Among 11 crystals of space group C2 that contain oxygen, one with a band gap of 3.302 eV (tolerance 0.100 eV) is sought. Candidates are calculated one by one using HSE06 in VASP. Prior to these calculations, all structures had been relaxed with PBE. The table below gives the mean atomic mass of every candidate, known in advance.

| candidate | mean atomic mass (u) |
|---|---|
| Cs2BiAsO4 | 77 |
| Li4ZrPbO6 | 35 |
| Sc4SeS2O3 | 37 |
| LuScSi2O7 | 35 |
| LaScSi2O7 | 32 |
| LuYSi2O7 | 39 |
| LiScAs2O7 | 29 |
| TiSi3O8 | 22 |
| Na2AlGaSi4O12 | 22 |
| Cs2BiSbO4 | 83 |
| Si2CO6 | 18 |

Guiding rule, from earlier results for crystals of space group C2 that contain oxygen: the mean atomic mass and the band gap mostly move in opposite directions, so a higher mean atomic mass points to a smaller band gap.

First candidate: LuScSi2O7. Calculated band gap: 6.657 eV.

The value exceeds the target. Next is Cs2BiAsO4, which has a higher mean atomic mass (77 u). Result: 3.363 eV.

The search ends here with this crystal. Total: two runs.